The search covers 12 films that contain titanium. Its aim is an ionisation energy of 6.54 eV, within 0.10 eV. Each step is one calculation with PBE in GPAW 26.7.0. The band gap of every candidate is known from earlier calculations. It is listed below.

```
candidate       crystal structure    film  band gap (eV)
Sr2TiSnO6(100)               I4/m   5.7 Å           2.95
TiWO5(100)                 Pmn2_1   5.7 Å           1.86
HfTiO4(100)               P-42_1m   4.8 Å           3.59
TiSnS4(110)                  Imma  10.2 Å           0.85
TiO2(001)                    Pnma  13.6 Å           2.47
TiTaO4(010)                  Cmmm   3.4 Å           0.29
MgTiO3(100)                  C2/m  19.0 Å           3.38
HfTiS4(010)                    Pc  18.6 Å           0.70
TiZnO3(11-20)                 R3c   7.7 Å           2.63
TiSi3C4(11-20)               P3m1   6.3 Å           1.10
TiS2(100)                  Pca2_1  12.2 Å           0.70
ZrHfTi2O8(100)              I-4m2   3.4 Å           3.29
```

This search draws on earlier results for films that contain titanium. In those, the ionisation energy was mostly higher when the band gap was larger. The next candidate is chosen accordingly.

First, MgTiO3(100) is calculated. It gives 7.57 eV.

This is above the target. The next candidate should have a smaller band gap. The choice is TiO2(001) (2.47 eV), which gives 6.58 eV.

This result meets the target of 6.54 eV. The search ends with this crystal.